Screening crystals of space group P3m1 by volume per atom

The task is to identify which of 10 crystals of space group P3m1 has a volume per atom within 0.50 Å³ of 13.31 Å³, calculating the volume per atom with revTPSS in VASP for one candidate at a time. The following table gives the known mean atomic mass of every candidate.

```
candidate  mean atomic mass (u)
GaIn2Sb3                 110.77
GaIn2N3                   56.90
TaNbC                     95.29
ScGaN2                    35.67
Si3Ge                     39.22
InAlN2                    42.45
GaIn2P3                   65.38
MgCdSeS                   61.94
InBN2                     38.41
GaIn2As3                  87.35
```

Within crystals of space group P3m1, earlier results link a higher mean atomic mass to a larger volume per atom in most cases. Candidates are chosen with this in mind.

For TaNbC, the first candidate, the volume per atom comes out at 13.89 Å³. Above target, so the search moves to GaIn2As3, with a lower mean atomic mass (87.35 u), and obtains 26.68 Å³. Against expectation, GaIn2As3 moves the result away from the target. The mean atomic mass is therefore not the only factor, and further candidates follow. Since the value is above the target, the next candidate has a lower mean atomic mass: Si3Ge at 39.22 u, giving 20.77 Å³. That is too high, so a crystal with a lower mean atomic mass comes next: ScGaN2, with a mean atomic mass of 35.67 u. It gives 13.09 Å³. This value matches the target of 13.31 Å³ within the tolerance, so the search ends with this crystal.